# Worked exercise: searching crystals that contain gallium for a given effective hole mass

Exercise: search 12 crystals that contain gallium for an effective hole mass of 0.425 mₑ. The tolerance is 0.020 mₑ. We calculate one candidate at a time with PBEsol in ABINIT.

Earlier calculations give the band gap of each candidate. The table below lists these values.

```
candidate      structure  band gap (eV)
Al2Ga2SnO8          C2/m           2.71
Al2Ga3InP6            R3           1.28
Al5Ga3N8              Cm           3.18
GaInB2N4              Pm           0.72
Ga5As2P3             R3m           1.02
Ga4InP5              I-4           1.50
Al5GaN6             P3m1           3.43
AlGaHgS4             I-4           1.77
Ga6AsP5               Cm           1.40
Al3Ga3Sb2As3P         Cm           0.81
AlGaCdS4             I-4           2.38
LiGaTe2            I-42d           1.67
```

Earlier results give us a guide for crystals that contain gallium. The band gap and the effective hole mass mostly rise together in them. So a larger band gap points to a larger effective hole mass. We start with AlGaCdS4. The calculation gives 0.485 mₑ. That value is too high. A smaller band gap should help, so we try AlGaHgS4 (1.77 eV). The result is 0.412 mₑ. The value matches the target within the tolerance. This crystal is the one sought, found after two runs.